For GaSe (single layer), the task is to tune the biaxial strain in its plane until the mean nearest-neighbour distance is 2.5200 Å to within 0.0020 Å. The calculations were done with MACE-MPA-0 in MACE. Runs are limited to 0, +1, +2 and +4 %, and no other settings are available.

First run: +2 %, giving 2.5025 Å. As the value is too low and stretching a crystal usually moves its atoms apart, the search shifts to +4 %. That run gave 2.5202 Å. That's within the tolerance, so the search is done.